# Electronic permittivity of ZrCl4 (P2/c) as a function of strain along [010] under uniaxial stress

Task: find the strain along [010] under uniaxial stress that brings the electronic permittivity of ZrCl4 (P2/c) to 3.46 (tolerance 0.01). Method: PBE+D3(BJ), program: VASP. Runs can be carried out at -4.5, -3, -1.5 and 0 % and at no other setting.

A first calculation at 0 % returns 3.37. The first run used a setting at one end of the range, and its value was too low. Only settings on one side remain, so the next run uses -3 %. It gives 3.43. The linear estimate from the last two runs is about -4.5 %. The next run is at the nearest setting, -4.5 %, and gives 3.46. The result lies within the tolerance, and the search stops here, after three runs.